We looked for the pressure at which HfSnO4 (I4_1/a) has a lattice parameter a of 5.0031 Å, to within 0.0040 Å, using PET-OMAD-S in UPET 0.3.1. Runs were only possible at 0, 4, 8 and 12 GPa.

A first run was made at 0 GPa and gave 5.0595 Å. Because pressure usually shortens the lattice parameters and the last result was too high, the next setting followed directly: 8 GPa. Its run gave 5.0041 Å. This was within the tolerance, so the search ended after two runs.